**Control of the lattice parameter a of NbSi4Ge2C3 (P3m1) through the pressure**

I searched for the pressure at which the calculated lattice parameter a of NbSi4Ge2C3 (P3m1) equals 3.025 Å within 0.003 Å. All runs used PBEsol in VASP 6.6.1. Only a fixed set of settings could be run, namely 0, 3, 6, 9 and 12 GPa.

At 6 GPa, the first calculation yielded 2.987 Å. The last result was too low, and because pressure usually shortens the lattice parameters, the following run used 0 GPa. It returned 3.025 Å. With this value inside the tolerance, I ended the search, having made two runs.